Calculations with r2SCAN+D3(BJ) in VASP were used to find the biaxial strain in the (0001) plane giving Ca2P (R-3m) a mean nearest-neighbour distance of 2.810 Å, within 0.001 Å. The set of settings was fixed in advance at -1.5, -1, -0.5 and 0 %, so runs could be made at these values only.

The run at -1.5 % came first and gave 2.803 Å.

Because stretching a crystal usually moves its atoms apart and the value so far was too low, the setting -1 % was tried next. It gave 2.810 Å. The value lay within the tolerance, which ended the search.